Which of 8 crystals of space group Cm that contain sulfur has a lattice parameter c of 6.629 Å, within 0.040 Å? The lattice parameter c is calculated with CHGNet 0.3.0 in the chgnet package, one candidate at a time. The table below gives the known mean atomic mass of each candidate.

| candidate | mean atomic mass (u) |
|---|---|
| Mg5CdS6 | 35.52 |
| MgCd5S6 | 64.89 |
| ZnFeSeS | 58.06 |
| Na3Y3Se5S | 63.55 |
| ZnCd3Se2S2 | 78.08 |
| Li4Nb4SO7 | 33.96 |
| MgMnSO | 31.83 |
| Ti3SeS2 | 47.78 |

To choose among the candidates, we use what earlier results show for crystals of space group Cm that contain sulfur: a higher mean atomic mass mostly comes with a larger lattice parameter c. Candidate 1 is ZnCd3Se2S2. The calculation gives 7.336 Å. Since the value lies above the target, we take Na3Y3Se5S, whose mean atomic mass is lower at 63.55 u. Its result is 7.361 Å. Against expectation, the result for Na3Y3Se5S is further off. So more than the mean atomic mass matters, and we keep searching. Since the value lies above the target, we take Ti3SeS2, whose mean atomic mass is lower at 47.78 u. Its result is 6.611 Å. So this crystal meets the target 6.629 Å, and no further candidates need to be checked.